We looked for the share of Ti replaced by Zr at which the volume per atom of MgTi2O5 (Cmcm) comes to 13.438 Å³, give or take 0.100 Å³. All runs were done with r2SCAN in the unnamed plane-wave code. We only have calculations at 0, 25, 50, 75 and 100 %, so those are the settings to choose from.

The search begins at 75 %, with a result of 12.948 Å³. Too low so far. To see which way the value moves, we add a run at 100 %, which gives 13.480 Å³. That counts as a match for the target, and the search ends here after two runs.